The target is a volume per atom of 10.45 Å³ ± 0.02 Å³ for HfO2 (P4_2/nmc). The pressure is varied and each setting is evaluated with LDA in the unnamed code. Calculations are available only at the following settings: 0, 2, 4 and 8 GPa.

An initial run at 0 GPa gives 10.64 Å³. The result so far is too high. Given that pressure lowers the volume per atom, 2 GPa is chosen next and yields 10.55 Å³. From a straight line through the last two runs, the target lies at about 4.2 GPa. The run at 4 GPa, the closest available setting, gives 10.46 Å³. The target of 10.45 Å³ is thus reached within tolerance after three runs.

For reference, the full set of runs is tabulated below in order of execution.

| pressure (GPa) | volume per atom (Å³) |
|---|---|
| 0 | 10.64 |
| 2 | 10.55 |
| 4 | 10.46 |